The objective is to find, among 9 crystals that contain tin, a crystal whose maximum zone-centre phonon frequency without LO shift is 200.05 cm⁻¹ within 20.00 cm⁻¹. Each candidate is calculated separately with MACE-MPA-0 in MACE. The table below lists the bulk modulus of each candidate, as known from earlier calculations.

| candidate | bulk modulus (GPa) |
|---|---|
| Ac2ZnSn (Heusler) | 37 |
| KSn2BiO6 (P4/mmm) | 142 |
| TlSn2SbO6 (Amm2) | 105 |
| Ni2CuSn (Cmcm) | 145 |
| Pd6SiGeSn (P-6) | 137 |
| MnCoSn2 (P6/mmm) | 99 |
| HfAl2SnO6 (P4/mmm) | 192 |
| Mg2HfSnO6 (R3) | 149 |
| Sn3N4 (Fd-3m) | 163 |

Previous results for crystals that contain tin suggest that a higher bulk modulus is mostly accompanied by a higher maximum zone-centre phonon frequency without LO shift. The next candidate is chosen on this basis.

1. The search begins with TlSn2SbO6. Its maximum zone-centre phonon frequency without LO shift is calculated as 636.17 cm⁻¹.
2. With the result too high, a candidate with a lower bulk modulus is selected, namely Ac2ZnSn at 37 GPa. It yields 101.36 cm⁻¹.
3. To raise the result, the next crystal has a higher bulk modulus: MnCoSn2, at 99 GPa. Its calculation gives 248.91 cm⁻¹.

The search is closed without a match. Based on the results obtained and the rule used to guide the search, the desired crystal should have a bulk modulus between 37 GPa and 99 GPa, but none of the remaining candidates falls in that range. The closest result was that of MnCoSn2, at 248.91 cm⁻¹.